The question here is which biaxial strain in the (001) plane brings the density of Pb2SO5 (C2/m) to 6.86 g/cm³, with a tolerance of 0.01 g/cm³. The runs were done with PET-OMAD-S in UPET. Keep in mind that runs can be done only at -1, 0, +1 and +2 %.

Our first run is at 0 %. It yields 7.03 g/cm³.

Because stretching a crystal usually lowers its density, a value that is too high calls for +2 % next. This run gives 6.86 g/cm³. That is within the tolerance, which ends the search after two runs.